We searched for the biaxial strain in the plane normal to [001] at which the volume per atom of Ru (hcp) equals 13.52 Å³ to within 0.04 Å³. All runs used PBEsol as implemented in the unnamed plane-wave code. The accessible settings are restricted to -3, -2.5, -1.5, -1, -0.5, 0, +0.5, +1, +1.5 and +3 %.

We started at +0.5 % and obtained 13.42 Å³. So far the result is too low. It is known that stretching a crystal usually gives it more volume. The search therefore moves to +3 %. There the value is 13.91 Å³. Drawing a straight line through the last two results gives about +1.01 % for the target. The closest setting available, +1 %, gave 13.52 Å³. This meets the tolerance. In total, the search required three runs.